Out of 10 crystals of three elements, we look for a crystal whose volume per atom comes to 7.956 Å³, allowing 0.300 Å³. Its volume per atom is computed candidate by candidate with r2SCAN in VASP. Below, the candidates are listed together with their mean atomic mass, which is already known.

```
candidate	structure	mean atomic mass (u)
ScTi2N3	Immm	30.45
KSbO3	R-3	41.77
Co6NiRh	Pmm2	64.40
Ni4PtGe	P-6m2	83.75
TiTaGe2	P4/mmm	93.52
GaHO2	R-3m	25.68
Hf4Ta3C7	C2/m	95.78
Li3BiO4	I-43m	36.72
CrHO2	Pnma	21.25
Si3Ge2Sn5	R3m	82.31
```

Among crystals of three elements, a higher mean atomic mass has mostly gone together with a larger volume per atom in earlier results, and the search uses this to decide which candidate to try.

1. The first candidate is Co6NiRh, and its volume per atom comes out as 11.142 Å³.
2. Being above the target, the result points toward a lower mean atomic mass, so we calculate KSbO3 (41.77 u) and find 15.394 Å³.
3. With KSbO3, the value moved away from the target rather than toward it. This shows that the mean atomic mass is not the only factor, and the search goes on. Since the value lies above the target, we turn to a crystal with a lower mean atomic mass, namely CrHO2 with 21.25 u, and obtain 8.142 Å³.

With that, the search is over, since this crystal matches the target within the tolerance after three runs.